Among 13 crystals of three elements, which one has a minimum direct gap of 2.17 eV to within 0.20 eV? We calculate the minimum direct gap with MS2 in GPAW, taking one candidate at a time. Before these calculations, the structures were relaxed with a different method, PBE.

As a guide, the following table lists the known mean atomic mass of each candidate.

| candidate | structure | mean atomic mass (u) |
|---|---|---|
| GaAlN2 | P4/mmm | 31 |
| Cd2TeSe | P3m1 | 108 |
| Ga2Ge2O7 | Fd-3m | 36 |
| Si3Ge3N8 | P-6 | 30 |
| W2MoO9 | P-3m1 | 51 |
| AlPO4 | I-4 | 20 |
| Ga3SbP2 | Imm2 | 65 |
| Al3SbP2 | Imm2 | 44 |
| ScInN2 | P4/mmm | 47 |
| Al3As2P | P3m1 | 44 |
| AlBN2 | P3m1 | 16 |
| Ga2AsP | Pmn2_1 | 61 |
| Sc2AlN3 | P-3m1 | 26 |

Among crystals of three elements, a higher mean atomic mass mostly goes with a smaller minimum direct gap, as earlier results show. This tells us which candidates to try first. We begin with W2MoO9, whose minimum direct gap comes out at 0.65 eV. To raise the value, the next candidate is GaAlN2, with a lower mean atomic mass, namely 31 u. Its result is 2.18 eV. The result agrees with the target within the tolerance, so the search ends with this crystal.